**Adjusting pressure to reach a target lattice parameter a for Al2O3 (R-3c)**

At which pressure does the lattice parameter a of Al2O3 (R-3c) equal 4.6815 Å, within 0.0030 Å? Rigid-ion Morse calculations in LAMMPS 22 Jul 2025 are used to answer this. Runs are available at 0, 3, 6, 9 and 12 GPa and at no intermediate or further settings.

The run at 0 GPa is the first and gives 4.7113 Å.

Because pressure usually shortens the lattice parameters, a value that is too high indicates which side to search. The next setting was 6 GPa, and the result was 4.6796 Å.

This meets the target within the tolerance. The search stops here, with two runs made in total.